Calculations with PET-OMat-S in UPET are used to find at which share of Zr replaced by V the volume per atom of ZrWSi (P-62m) comes to 17.0 Å³, within 0.1 Å³. Calculations can be done at 0, 33.3, 66.7 and 100 % only.

At 33.3 %, the first run gives 16.1 Å³. This is too low. One run does not show which way to go, so a second run is made at 66.7 %. It gives 15.2 Å³.

The last step went the wrong way. The next run is at 0 %, on the other side. It gives 16.9 Å³. This is within the tolerance, so the search ends.